Dependence of the mean nearest-neighbour distance of NaLiS2 (P6_3/mmc) on strain along [1-100] under uniaxial stress

At which strain along [1-100] under uniaxial stress does the mean nearest-neighbour distance of NaLiS2 (P6_3/mmc) come to 2.4249 Å, within 0.0001 Å? The question is addressed by calculations with PBEsol, carried out in Quantum ESPRESSO 7.5. Runs can be carried out at -1.6, -0.8, 0, +0.8 and +1.6 %, and at no other settings.

Starting at 0 %, the calculation returns 2.4245 Å. Given that stretching a crystal usually moves its atoms apart, and that the present value is too low, the setting +0.8 % follows. Its result is 2.4251 Å. The target 2.4249 Å falls between the results for 0 % and +0.8 %, which are adjacent settings. Both miss the tolerance. Closest: +0.8 %, at 2.4251 Å. A straight line between the two results crosses the target near +0.53 %.